Search over strain along [110] under uniaxial stress for the volume per atom of K4Br2O (I4/mmm)

At which strain along [110] under uniaxial stress does the volume per atom of K4Br2O (I4/mmm) reach 31.73 Å³, within 0.02 Å³? Calculations with vdW-DF-cx in SIESTA answer this. The available settings are limited to 0, +1, +2 and +3 %.

The run at 0 % comes first and gives 31.43 Å³. It is known that stretching a crystal usually gives it more volume. The value so far being too low, +1 % was chosen next and gave 31.58 Å³. A linear estimate from the last two results puts the target near +2.0 %. The closest setting is +2 %, which gives 31.73 Å³. The target of 31.73 Å³ is met within the tolerance, and the search is complete.